The aim here is a maximum zone-centre phonon frequency without LO shift of 256.2 cm⁻¹ for Cd2SeS (P3m1), accurate to 0.4 cm⁻¹, and the setting to vary is the strain along [0001] under uniaxial stress. All runs use PET-OMAD-S in UPET. It is worth stating the constraint explicitly: the only settings available for runs are -1.5, -0.75, 0, +0.75 and +1.5 %.

At 0 %, the starting point, the result is 261.1 cm⁻¹. The value is above the target. With a single point the direction is not yet known, so a second run follows at +0.75 %. It gives 259.0 cm⁻¹.

The straight line through the two most recent results crosses the target close to +1.75 %. So we run at +1.5 %, the nearest setting, and get 256.5 cm⁻¹. With 256.5 cm⁻¹ at +1.5 %, the target is met. In total we needed three runs.